We look for the pressure that brings the lattice parameter a of InCu (R-3m) to 2.967 Å, allowing a deviation of 0.010 Å. The runs are PET-MAD-S 1.6 calculations carried out in UPET. Here the available settings are 0, 5, 10, 15 and 20 GPa, and results exist for no others.

The first run, at 5 GPa, gives 3.074 Å.

The result up to now is too high. It is known that pressure usually shortens the lattice parameters, so the setting should be changed in that sense, and we therefore try 15 GPa, obtaining 2.972 Å.

That is close enough to the target, and the search is complete after two runs.